This search asks which pressure gives SnSb (P6/mmm) a Fermi velocity of 14.791 ×10⁵ m/s, to within 0.040 ×10⁵ m/s. Each step is an r2SCAN calculation in GPAW. Each candidate setting must come from this list: 0, 1.5, 3 and 6 GPa.

At 0 GPa, the calculation returns 14.017 ×10⁵ m/s. No setting lies past the first one, and that first run gives a value that is too low. The search therefore turns to the remaining side and tries 3 GPa, which produces 14.391 ×10⁵ m/s. A straight line through the last two runs reaches the target at about 6.2 GPa. The nearest available setting is 6 GPa, and it gives 14.788 ×10⁵ m/s. This result lies close enough to the target of 14.791 ×10⁵ m/s, and the search ends after three runs.